**Search among films that contain antimony for a chosen ionisation energy**

Among 14 films that contain antimony, one is sought whose ionisation energy lies within 0.04 eV of 4.99 eV. Candidates are calculated one after the other, using LDA in VASP 6.6.1. The table lists the band gap of each candidate, taken from earlier calculations.

```json
[
  {"candidate": "Ga3SbAsP(100)", "crystal structure": "Imm2", "film": "10.1 Å", "band gap (eV)": 0.34},
  {"candidate": "Al3GaSbAs3(010)", "crystal structure": "Cm", "film": "4.1 Å", "band gap (eV)": 1.59},
  {"candidate": "In3SbP2(110)", "crystal structure": "–", "film": "12 Å, Sb at the surface", "band gap (eV)": 0.33},
  {"candidate": "Ga3Sb2As(100)", "crystal structure": "I-4m2", "film": "4.2 Å", "band gap (eV)": 0.74},
  {"candidate": "Al5SbAs3P(11-20)", "crystal structure": "R3m", "film": "4.0 Å", "band gap (eV)": 1.77},
  {"candidate": "Ge2Sb2Se5(010)", "crystal structure": "Cm", "film": "5.6 Å", "band gap (eV)": 0.85},
  {"candidate": "Al3Sb2As(010)", "crystal structure": "Imm2", "film": "19.0 Å", "band gap (eV)": 0.53},
  {"candidate": "NaAg2SbS4(100)", "crystal structure": "I-42m", "film": "9.1 Å", "band gap (eV)": 0.99},
  {"candidate": "Al2InBSb4(11-20)", "crystal structure": "R3m", "film": "4.2 Å", "band gap (eV)": 1.22},
  {"candidate": "CdSb(010)", "crystal structure": "Pbca", "film": "8.2 Å", "band gap (eV)": 0.57},
  {"candidate": "B3SbAsP(11-20)", "crystal structure": "P3m1", "film": "3.4 Å", "band gap (eV)": 1.20},
  {"candidate": "AlGaSbAs(11-20)", "crystal structure": "P3m1", "film": "6.2 Å", "band gap (eV)": 0.40},
  {"candidate": "Sb4Te5Se(110)", "crystal structure": "C2/m", "film": "14.2 Å", "band gap (eV)": 0.15},
  {"candidate": "Ga4SbAsP2(11-20)", "crystal structure": "–", "film": "8 Å, As at the surface", "band gap (eV)": 0.86}
]
```

Among films that contain antimony, those with a larger band gap mostly have a higher ionisation energy. The search uses this as a guide.

The search starts with Al2InBSb4(11-20). The result is 5.24 eV.

Too high. Ga4SbAsP2(11-20) is chosen next for its smaller band gap of 0.86 eV. The result is 5.20 eV.

This is too high. A crystal with a smaller band gap is next: CdSb(010), with 0.57 eV. It gives 4.68 eV.

Linear estimate from the last two results: band gap of about 0.74 eV. Nearest remaining candidate: Ga3Sb2As(100), at 0.74 eV. Result: 4.99 eV.

That is close enough to 4.99 eV. This crystal is the one looked for.